I look among 9 crystals that contain iron for one with a Young's modulus of 257.2 GPa, to within 5.0 GPa. Each candidate is calculated in turn with MACE-MPA-0 in MACE 0.3.16.

I collect the volume per atom of each candidate from earlier calculations in the table below.

```
candidate   structure  volume per atom (Å³)
Fe2Pd          I4/mmm                  13.4
CrFeNiPt         Pmm2                  12.9
MnFe2Ni5         Cmmm                  11.3
MgHfFe2Re2         Pm                  15.5
Zr6FeS2         P-62m                  18.3
Fe3NiPt          P2/c                  12.7
InFeCo2        P4/mmm                  13.5
Al3Fe2         I4/mmm                  12.2
Fe3C2            Pnma                   8.0
```

I go by a trend from earlier results for crystals that contain iron: the ones with a larger volume per atom mostly have a lower Young's modulus.

1. Run 1 is MnFe2Ni5, giving 249.0 GPa.
2. That is below the target. I move to a smaller volume per atom and take Fe3C2 (8.0 Å³), which gives 258.7 GPa.

It matches 257.2 GPa within the tolerance, so this is the crystal I wanted.